Among 10 crystals of space group Pnma, a crystal with a band gap of 5.837 eV, within 0.200 eV, is sought. Candidates are calculated one after the other with PBEsol in ABINIT 10.8.3. For each candidate, the formation energy has been determined in earlier calculations. These values are collected in the table below.

| candidate | formation energy (eV/atom) |
|---|---|
| AlHO2 | −2.4112 |
| ZrSi | −1.0246 |
| Ca3AsN | −1.1818 |
| VS | −1.0490 |
| LiScO2 | −3.0116 |
| SrZrO3 | −3.3854 |
| HfWSi | −0.6687 |
| NaTaO3 | −2.7253 |
| Li2HIO | −1.5395 |
| Li2HClO | −1.7240 |

In choosing candidates, use is made of earlier results for crystals of space group Pnma, in which a smaller band gap was mostly found where the formation energy was higher.

A first calculation was made for Li2HClO, giving 5.194 eV. Since the result was too low, AlHO2 was chosen next for its lower formation energy of −2.4112 eV/atom. A value of 5.956 eV was obtained. The search was completed after two runs: AlHO2 gives 5.956 eV, within the tolerance.